InSb (zinc blende): reaching a target energy above the undeformed crystal by varying the uniaxial strain along z

This search concerns InSb (zinc blende). We want its energy above the undeformed crystal to come to 4.4 meV/atom, within 0.3 meV/atom, by choosing the uniaxial strain along z. Each setting is calculated with r2SCAN in the unnamed code. Settings in between cannot be run. The allowed settings are -3, -2.5, -2, -1.5 and -0.5 %.

The first run is at -2 %. It gives 2.8 meV/atom. So far the result is too low. Since the energy rises as the crystal is deformed further, we move to -2.5 %. The result is 4.5 meV/atom. The tolerance is met. The search took two runs in total.